Which of the crystals of space group C2/m has the wanted minimum direct gap

Among 9 crystals of space group C2/m, which one has a minimum direct gap of 1.72 eV, within 0.10 eV? Calculations with PBEsol in Quantum ESPRESSO check one candidate at a time.

Earlier calculations provide the formation energy. The table shows it for each candidate.

| candidate | formation energy (eV/atom) |
|---|---|
| LiNbO3 | −2.6053 |
| Ba2LaNbO6 | −3.1068 |
| Al4SiO8 | −3.0091 |
| RbK5I6 | −1.6312 |
| RbK5Br6 | −1.8616 |
| RbK5Cl6 | −1.9967 |
| ScAlO3 | −3.3383 |
| Ba3Pb3P4S16 | −0.8438 |
| Si2C3 | 0.5886 |

Earlier results for crystals of space group C2/m show that a higher formation energy mostly goes with a smaller minimum direct gap. We use this to choose.

1. Start with Ba2LaNbO6. The result is 3.26 eV.
2. The value is too high. A higher formation energy should help, so we try RbK5I6 (−1.6312 eV/atom). It gives 3.86 eV.
3. This is further from the target, not closer. So the formation energy is not the only factor. We go on with the search after RbK5I6. Since the value is above the target, Si2C3 follows, its formation energy of 0.5886 eV/atom being higher. It returns 1.30 eV.
4. Too low. Next is Ba3Pb3P4S16, whose formation energy is lower (−0.8438 eV/atom). The result is 1.72 eV.

This is the crystal we were looking for.